# Finding the biaxial strain in the (001) plane that gives SiO2 (Imma) a chosen maximum zone-centre phonon frequency without LO shift

At what biaxial strain in the (001) plane does the maximum zone-centre phonon frequency without LO shift of SiO2 (Imma) reach 1234 cm⁻¹, to within 1 cm⁻¹? We answer this with PBEsol calculations in VASP. Since calculations could be done at 0, +0.75, +1.5 and +2.25 % only, the question must be answered among these values.

At 0 %, the starting point, the result is 1237 cm⁻¹.

Starting from the end of the range gave a value that was too high. That leaves settings on one side only. With +0.75 % the result is 1234 cm⁻¹. Since this is within the tolerance of the target value, the search is complete after two runs.